Selecting from crystals of space group R-3m by their degree of spin polarisation near the Fermi level

The aim is to find, among 8 crystals of space group R-3m, a crystal whose degree of spin polarisation near the Fermi level is 16.66 % within 2.00 %. We calculate one candidate after another, using r2SCAN in VASP 6.6.1. The calculations start from structures that had already been relaxed with PBEsol.

For every candidate we already know the mean atomic mass, given in the following table.

| candidate | mean atomic mass (u) |
|---|---|
| CrFeIr4Ge2 | 128 |
| Ni3Ag2 | 78 |
| Mn2PCl | 44 |
| ZrCrN2 | 43 |
| Ni3Au | 93 |
| CoPt | 127 |
| CoPd | 83 |
| CoNi | 59 |

To choose the next candidate, we rely on a trend seen in earlier results for crystals of space group R-3m: a higher mean atomic mass mostly comes with a lower degree of spin polarisation near the Fermi level. Our first choice is CoPt. Its degree of spin polarisation near the Fermi level is 62.31 %. That is too high, so next comes a crystal with a higher mean atomic mass: CrFeIr4Ge2, whose mean atomic mass is 128 u. It gives 17.36 %. Its value matches the target of 16.66 % within the tolerance, so this is the crystal the search was meant to find.